## The minimum direct gap of crystals that contain oxygen and the search for a prescribed value

Among 11 crystals that contain oxygen, a crystal is sought whose minimum direct gap is 2.96 eV, to within 0.10 eV. For this purpose the minimum direct gap is calculated candidate by candidate with r2SCAN+rVV10 using VASP 6.6.1. All calculations were performed on structures that had been relaxed with HSE06 beforehand.

The mean atomic mass of each candidate is already known and is listed in the table below.

| candidate | structure | mean atomic mass (u) |
|---|---|---|
| SrCaO2 | P-3m1 | 39.9 |
| BaMoO4 | I4_1/a | 49.5 |
| Ta3NbO10 | Cm | 56.8 |
| Sr3CaO4 | Pm-3m | 45.9 |
| WO3 | P6/mmm | 58.0 |
| Li2O | Pnma | 10.0 |
| SrPbO2 | P-3m1 | 81.7 |
| BaSrO2 | P-3m1 | 64.2 |
| LaScAu2O4 | C2/m | 80.2 |
| ScTaPb2O6 | Fm-3m | 73.6 |
| BaSr3O4 | Pm-3m | 58.0 |

For crystals that contain oxygen, a higher mean atomic mass has mostly been found to go with a smaller minimum direct gap in earlier results, and the choice of the next candidate is guided accordingly.

For the first candidate, SrCaO2, the calculation gives 3.76 eV. To lower the result, a crystal with a higher mean atomic mass is required, and BaMoO4, with 49.5 u, is selected. It gives 4.60 eV. The result for BaMoO4 moved away from the target, contrary to the rule of thumb, so the mean atomic mass evidently does not account for everything. The search is continued. A crystal with a higher mean atomic mass is needed because the last value is too high. The choice falls on ScTaPb2O6 (mean atomic mass 73.6 u), which gives 3.01 eV. This crystal meets the target of 2.96 eV within the tolerance and is thus the one that was sought. The search required three runs.